**Formation energy across crystals that contain cobalt: search for a target value**

Candidates come from a set of 10 crystals that contain cobalt, and PBE calculations in the unnamed code give the formation energy of each in turn until one reaches -2.166 eV/atom, within 0.030 eV/atom. The mean atomic mass of each candidate is already known and appears in the table below.

| candidate | structure | mean atomic mass (u) |
|---|---|---|
| ZrVCo2Si2 | Pmn2_1 | 53 |
| Fe2Co3NiP4 | Pmm2 | 47 |
| FeCoPt2 | F-43m | 126 |
| LiCoF4 | P2_1/c | 24 |
| Fe3Co4Pt5 | Pmmm | 115 |
| CoNi3Si4 | Pm | 43 |
| Co2SeS | P-6m2 | 57 |
| Fe6Co5Ni | Pmmm | 57 |
| Fe3CoNiPt | Amm2 | 80 |
| TaCo3Ru3Mo | Pm | 95 |

Among crystals that contain cobalt, a higher mean atomic mass mostly goes with a higher formation energy, according to earlier results. The search uses this to choose among the candidates.

A calculation on Co2SeS opens the search and returns -0.177 eV/atom. Too high, so we turn to LiCoF4, whose mean atomic mass of 24 u is lower. It gives -2.164 eV/atom. This crystal is the one the search looks for, so the search ends here.